Among 15 crystals of space group C2/m, we seek a crystal whose maximum zone-centre phonon frequency without LO shift equals 657.39 cm⁻¹ to within 30.00 cm⁻¹. Candidates are calculated one after the other with PET-OMat-S, using UPET. The volume per atom of each candidate is known from earlier calculations and is listed in the following table.

```
candidate	volume per atom (Å³)
Fe5SnN6	9.19
Ni3Sn2Sb2	18.47
TaNb2C3	11.37
Y3Ga4N7	12.36
Ge4Sn3Se7	24.95
Mn2Fe2Co	11.24
Y2Sc3N5	12.85
SiGe2Sn3N8	11.58
WMo6	15.84
MnCrB8	7.34
Zr2ZnAl2Ni	16.98
WSi3O8	9.03
Al6In	18.24
Ti4CN3	9.76
GaIn5Sb6	28.24
```

Earlier results for crystals of space group C2/m show that those with a larger volume per atom mostly have a lower maximum zone-centre phonon frequency without LO shift. This guides the choice of the next candidate.

1. The first candidate is Ge4Sn3Se7, whose maximum zone-centre phonon frequency without LO shift comes out as 161.85 cm⁻¹.
2. The value lies below the target. Choosing a smaller volume per atom, the next candidate is Y2Sc3N5 at 12.85 Å³, giving 587.01 cm⁻¹.
3. A straight line through the two latest results reaches the target at a volume per atom near 10.85 Å³. With 11.24 Å³, Mn2Fe2Co is the nearest remaining candidate and gives 293.55 cm⁻¹.
4. The rule of thumb fails for Mn2Fe2Co, whose result moved away from the target. Factors other than the volume per atom evidently contribute, and further candidates are examined. Since the value is too low, the search moves to a smaller volume per atom and takes MnCrB8 (7.34 Å³), which yields 925.07 cm⁻¹.
5. The last two results, connected by a straight line, point to a volume per atom of about 8.99 Å³. The next candidate is therefore WSi3O8, whose volume per atom of 9.03 Å³ is closest. Its result is 889.72 cm⁻¹.
6. The result exceeds the target. The next candidate is therefore Ti4CN3, whose volume per atom is larger at 9.76 Å³. Its result is 671.14 cm⁻¹.

The crystal thus meets the target of 657.39 cm⁻¹, and no further candidate is examined.